At what thickness of a hydrogen-capped film with (111) faces does the ionisation energy of Si (diamond) reach 4.85 eV, to within 0.01 eV? We answer this with calculations using TPSS in VASP. Structural relaxation was done beforehand, with PBE. The set of available settings is limited to 6.3, 9.5, 12.6 and 15.8 Å.

Starting at 6.3 Å, we obtain 5.00 eV. At the extreme setting the value is too high. With no setting further out to try, the search has to continue on the opposite side, and 9.5 Å is the next candidate. Its result is 4.91 eV. That moved the value the right way, though not far enough. Going further, to 12.6 Å, gives 4.85 eV. This is within the tolerance, so the search stops here.